The task was to identify which of 12 crystals that contain aluminium has an effective hole mass of 0.699 mₑ within 0.100 mₑ. The effective hole mass was computed successively for individual candidates with r2SCAN in VASP 6.6.1. All structures used here were relaxed beforehand with PBEsol.

For each candidate, the minimum direct gap is already available from earlier calculations and is given in the table below.

| candidate | minimum direct gap (eV) |
|---|---|
| Al2GaInO6 (Cm) | 3.520 |
| AlInO3 (Cm) | 2.815 |
| YAl2GaN4 (P2/m) | 1.905 |
| AlGa2AsP2 (I-4m2) | 1.808 |
| AlGa3Sb2As2 (P-4m2) | 0.771 |
| La2ScAlO6 (P4/mmm) | 3.413 |
| LaAlGa2O6 (R3) | 3.940 |
| Al3AsP2 (P3m1) | 2.891 |
| Sc2AlInN4 (R-3m) | 2.580 |
| Al2GaIn2N5 (R3m) | 1.136 |
| Al2Ga3Sb3P2 (Imm2) | 0.703 |
| Al3AsP2 (Imm2) | 1.907 |

Earlier results establish a tendency within crystals that contain aluminium: those with a larger minimum direct gap mostly have a larger effective hole mass. The candidates were chosen with this in mind.

The calculation for YAl2GaN4, taken first, gives 0.460 mₑ.

To raise the result, we selected a crystal with a larger minimum direct gap: Al3AsP2 (Imm2), at 1.907 eV. Its calculation yields 0.335 mₑ.

The outcome for Al3AsP2 (Imm2) does not follow the rule of thumb, suggesting that the minimum direct gap accounts for only part of the variation. Since the result is too low, Sc2AlInN4, whose minimum direct gap is larger at 2.580 eV, was calculated next, giving 0.652 mₑ.

The result lies within the tolerance, and this crystal is therefore the one sought.